The aim here is to find the share of S replaced by Se at which the mean nearest-neighbour distance of GaInS2 (single layer) reaches 2.556 Å within 0.006 Å, using PBEsol calculations in GPAW 26.7.0. Runs are available at 0, 25, 50, 75 and 100 % and at no other settings, which means the setting in question can only be one of these.

The initial run is made at 75 % and gives 2.511 Å. As the result is too low and the direction of change is not yet known, the next run is placed at 100 %, which yields 2.554 Å. This satisfies the tolerance, and the search is complete.